Among 12 crystals of four elements, which reaches an effective electron mass of 2.191 mₑ to within 0.050 mₑ? GPAW 26.7.0 calculations with PBEsol, one candidate at a time, will tell. Geometries come from an earlier relaxation with PBE. The band gap of each candidate is known from earlier calculations:

| candidate | structure | band gap (eV) |
|---|---|---|
| BaSrTi2O6 | I4mm | 1.806 |
| In2AsPO8 | C2 | 2.147 |
| BaZrAl2O6 | P4/mmm | 1.637 |
| AlGa2SbAs2 | Cm | 0.323 |
| MgZnCdTe3 | P3m1 | 0.901 |
| Mg2ZrHfO6 | R3 | 4.687 |
| AlGaInP3 | Imm2 | 1.298 |
| Rb4AuRhC4 | P-3m1 | 0.627 |
| CsLiNb2O6 | R3m | 2.921 |
| La2Al3BiO9 | Cmmm | 2.980 |
| LuY2ScO6 | R3 | 4.385 |
| BaSrTi2O6 | P4/mmm | 1.740 |

In earlier results for crystals of four elements, band gaps and effective electron masses mostly rise together: a larger band gap, a larger effective electron mass. The selection follows this trend. AlGa2SbAs2 comes first and gives 0.029 mₑ. Below the target. Next is LuY2ScO6, whose band gap is larger at 4.385 eV, with a result of 0.595 mₑ. Too low, so next comes a crystal with a larger band gap: Mg2ZrHfO6, at 4.687 eV. It gives 2.198 mₑ. That is the crystal sought. Search complete after three runs.